### Dependence of the lattice parameter a of TaSbSe4 (single layer) on the share of Sb replaced by Bi

At what share of Sb replaced by Bi does the lattice parameter a of TaSbSe4 (single layer) come to 3.542 Å, within 0.003 Å? To find out, calculations were run with PBEsol in VASP. Calculations are available only at the settings 0, 25, 50, 75 and 100 %.

A first calculation at 0 % gives a value of 3.518 Å.

The result of the first run, made at an end of the range, is too low. Only settings on one side are left, and 50 % comes next, giving 3.542 Å.

The result falls within the tolerance, which ends the search after two runs.